Our question concerns Si (diamond): for which thickness of a hydrogen-capped film with (110) faces is its electron affinity equal to 3.792 eV, within a tolerance of 0.020 eV? We answer it by calculation, using VASP with PBEsol. It should be kept in mind that runs are possible at 5.8, 7.7, 9.6 and 11.5 Å and at no other settings.

We begin at 5.8 Å and obtain 3.450 eV.

With the first run at an end of the range and its result too low, the remaining candidates lie on one side. 7.7 Å is run next and gives 3.632 eV.

The direction was correct, but the target has not yet been reached. Continuing to 9.6 Å, we obtain 3.739 eV.

Since the last step brought us closer without reaching the target, we continue in the same direction to 11.5 Å. The result is 3.799 eV.

The result meets the target of 3.792 eV within the tolerance, and no further runs are needed.